This search looks among 11 crystals that contain copper for a formation energy of -0.839 eV/atom within 0.060 eV/atom. Candidates are taken one by one, and each is calculated with PBE in CP2K 2026.2.

The following table collects the mean nearest-neighbour distance of the candidates, as obtained in earlier calculations.

| candidate | structure | mean nearest-neighbour distance (Å) |
|---|---|---|
| CuAgAu | I4mm | 2.72 |
| Al2CuRh | P4/mmm | 2.60 |
| La2CuO4 | Cmce | 2.17 |
| Cu3AsP | Pmm2 | 2.34 |
| CuPtIrRu | P4mm | 2.66 |
| Li2Cu2SnS4 | I-42m | 2.43 |
| MgCuO2 | R-3m | 2.14 |
| ScCd2CuS4 | I-42m | 2.42 |
| CuRh | WC type | 2.67 |
| Cu4AgAs3S4 | Pm | 2.29 |
| CuPdSi4 | R-3m | 2.46 |

Earlier results for crystals that contain copper show that those with a larger mean nearest-neighbour distance mostly have a higher formation energy, and we use this to guide the choice. Starting with MgCuO2, we obtain -1.414 eV/atom. This is too low, so we move to a crystal with a larger mean nearest-neighbour distance: ScCd2CuS4, with 2.42 Å. It gives -0.927 eV/atom. We next take CuPdSi4, whose mean nearest-neighbour distance of 2.46 Å is closest to the linear estimate of 2.47 Å from the last two results. It gives -0.001 eV/atom. The result lies above the target, so we pick Li2Cu2SnS4, whose mean nearest-neighbour distance of 2.43 Å is smaller. Its result is -0.464 eV/atom. After four runs, we stop the search without having found the crystal we were looking for. The rule we followed, together with the values obtained so far, places the wanted mean nearest-neighbour distance between 2.42 Å and 2.43 Å. No candidate left on the list lies in that interval. The nearest value we obtained was -0.927 eV/atom, for ScCd2CuS4.